## Mean nearest-neighbour distance of In2S3 (R-3c) as a function of shear strain between [11-20] and [1-100]

Exercise: at which shear strain between [11-20] and [1-100] does the mean nearest-neighbour distance of In2S3 (R-3c) reach 2.546 Å, within 0.001 Å? We answer this with HSE06 calculations in VASP 6.6.1. Consider only 0, +1.8, +3.6 and +5.4 %, since runs at any other setting are not possible here.

At 0 %, the calculation yields 2.559 Å.

At the outermost setting the value is too high. The remaining candidates all lie on one side, and the next is +3.6 %. This run gives 2.546 Å. Since this agrees with the target 2.546 Å within the tolerance, the search stops here.